The aim of this numerical experiment is to find, among 14 crystals of space group R3, one whose band gap is 4.7 eV within 0.2 eV. The band gap is calculated with r2SCAN in the unnamed code, one candidate at a time. Earlier calculations provide the mean nearest-neighbour distance for every candidate, and these values are collected in the table below.

```
candidate	mean nearest-neighbour distance (Å)
Pt4Bi3Sb5	2.716
LiAgBi2O6	2.129
Li2NbBiO6	1.968
TiZn2PbO6	1.963
Y2AlGaO6	1.966
Mg2CdHg3O6	2.063
MnBiO3	2.008
YAlIn2O6	2.003
Si11C	2.163
LuScAlBiO6	2.023
Ge3Sn3P8	2.395
Ru8SiGe7	2.437
LiNb2AgO6	1.957
Mg2HfGeO6	1.953
```

The choice of candidate follows a trend seen in earlier results for crystals of space group R3: where the mean nearest-neighbour distance is larger, the band gap is mostly smaller. As the first candidate we take Ge3Sn3P8. Its band gap comes out at 0.3 eV. The result is below the target, so we continue with Mg2HfGeO6, a candidate with a smaller mean nearest-neighbour distance (1.953 Å), and obtain 4.8 eV. This lies within the tolerance around the target of 4.7 eV, so this crystal is the one sought, found after two runs.